We asked at which shear strain between [100] and [010] the Fermi velocity of Cu3Pt (C2/m) reaches 6.59 ×10⁵ m/s, to within 0.01 ×10⁵ m/s, and answered this with PBE calculations in CP2K. We did not relax the structures again. They had already been relaxed with PBEsol. Only the settings 0, +2.25, +4.5 and +6.75 % are accessible in these calculations.

At 0 %, the first calculation yields 6.68 ×10⁵ m/s. Because the first run was made at an extreme setting and its value came out too high, the search can move in one direction only. With +2.25 %, the result is 6.66 ×10⁵ m/s. The value approached the target without reaching it, so the next run is further along, at +4.5 %. This yields 6.63 ×10⁵ m/s. The linear estimate based on the last two runs is about +7.5 %. At +6.75 %, the nearest setting available, the result is 6.59 ×10⁵ m/s. The result falls within the tolerance, which completes the search after four runs.